Here is the search for a maximum gap near the Fermi level of 1.4 eV, within 0.1 eV, among 16 tin-doped crystals that contain nitrogen. The maximum gap near the Fermi level was calculated for one candidate at a time, with r2SCAN in the unnamed plane-wave code.

From earlier calculations, the distance to the site's neighbours of each candidate is as follows:

| candidate | crystal structure | defect | mean distance to neighbours (Å) |
|---|---|---|---|
| AlGa2N3 | P3m1 | Sn-doped, cell of 48 atoms | 2.08 |
| V3Bi3N8 | Pm | Sn-doped, cell of 28 atoms | 2.06 |
| MgGeN2 | Pna2_1 | Sn-doped, cell of 32 atoms | 2.04 |
| AlGa2In3N6 | P3m1 | Sn-doped, cell of 36 atoms | 2.10 |
| PtN2 | Pa-3 | Sn-doped, cell of 24 atoms | 2.16 |
| Sc4In3N7 | C2/m | Sn-doped, cell of 28 atoms | 2.23 |
| InAlN2 | I-42d | Sn-doped, cell of 32 atoms | 2.13 |
| Ta3N5 | Cmcm | Sn-doped, cell of 48 atoms | 2.16 |
| Mg2PN3 | Cmc2_1 | Sn-doped, cell of 72 atoms | 2.00 |
| ZnGeN2 | Pna2_1 | Sn-doped, cell of 32 atoms | 2.04 |
| Al6As3P2N | P31m | Sn-doped, cell of 36 atoms | 2.36 |
| MgSiN2 | Pna2_1 | Sn-doped, cell of 32 atoms | 2.02 |
| GaAlN2 | P3m1 | Sn-doped, cell of 32 atoms | 2.11 |
| CuPN2 | I-42d | Sn-doped, cell of 40 atoms | 2.00 |
| AlGaB4N6 | Cm | Sn-doped, cell of 72 atoms | 2.01 |
| Al2GaInN4 | P-42m | Sn-doped, +1% biaxial strain in the (001) plane, cell of 32 atoms | 2.11 |

For tin-doped crystals that contain nitrogen, previous results suggest that where the distance to the site's neighbours is larger, the maximum gap near the Fermi level is mostly smaller. I let that guide the search.

The first candidate was Sn-doped InAlN2, with a maximum gap near the Fermi level of 1.7 eV. That is too high, so the next candidate had a larger distance to the site's neighbours: Sn-doped PtN2, at 2.16 Å. It gave 1.4 eV. So this is the crystal in question, and the search ended after two runs.